Tuning the volume per atom of SrS (rock salt) through the pressure

Using PBEsol in VASP, we search for the pressure that gives SrS (rock salt) a volume per atom of 25.408 Å³, within 0.080 Å³. The choice is limited to 0, 1, 2, 3 and 4 GPa, because runs were possible only at these settings.

The first run, at 0 GPa, gives 26.683 Å³. Up to this point the value was too high. It is known that pressure lowers the volume per atom, so the search moved to 1 GPa and obtained 26.205 Å³. From a straight line through the last two runs, the target should be reached near 2.7 GPa. The run at 3 GPa, the nearest available setting, gives 25.372 Å³. The difference from the target is within the tolerance, and the search was complete after three runs.

The following table gives every run from this section in the order of calculation.

```
pressure (GPa)  volume per atom (Å³)
0                             26.683
1                             26.205
3                             25.372
```